We seek, among 14 crystals of three elements, a crystal with a density of 6.3 g/cm³. A deviation of 0.1 g/cm³ is accepted. Each candidate is calculated separately with r2SCAN, using VASP. For every candidate, the mean atomic mass is already known. The table lists it.

| candidate | structure | mean atomic mass (u) |
|---|---|---|
| Sc2CuO4 | I4/mmm | 31.1 |
| Hg2IBr | I4mm | 152.0 |
| WMoO6 | P4cc | 47.0 |
| Hf5InN6 | C2/m | 90.9 |
| Nb2PC | P6_3/mmc | 57.2 |
| TiAlFe2 | Heusler | 46.6 |
| Pb2SeS | Pmn2_1 | 131.4 |
| MgHg3Te4 | P-43m | 142.1 |
| Zr2TiNb3 | P-6m2 | 84.8 |
| Zr2InB | P6_3/mmc | 77.0 |
| K2PdF6 | Fm-3m | 33.2 |
| BaMg2Bi2 | P-3m1 | 120.8 |
| SiSn6O8 | F-43m | 57.9 |
| Pb2SeS | P4/nmm | 131.4 |

We draw on earlier results for crystals of three elements. In these, a higher mean atomic mass usually comes with a higher density. The search is guided accordingly.

1. A first calculation, for Pb2SeS (P4/nmm), gives a density of 7.8 g/cm³.
2. The value is too high. A lower mean atomic mass is called for, so Hf5InN6 comes next (90.9 u). The result is 12.9 g/cm³.
3. The result for Hf5InN6 moved away from the target, against the rule of thumb. The mean atomic mass is not all that counts. The search continues. With the last result too high, Sc2CuO4 is chosen next for its lower mean atomic mass of 31.1 u. Its calculation gives 4.8 g/cm³.
4. A linear estimate from the last two results points to a mean atomic mass near 42.2 u. The closest candidate left is TiAlFe2, with 46.6 u. Its value is 6.4 g/cm³.

This crystal meets the requirement, and the search ends.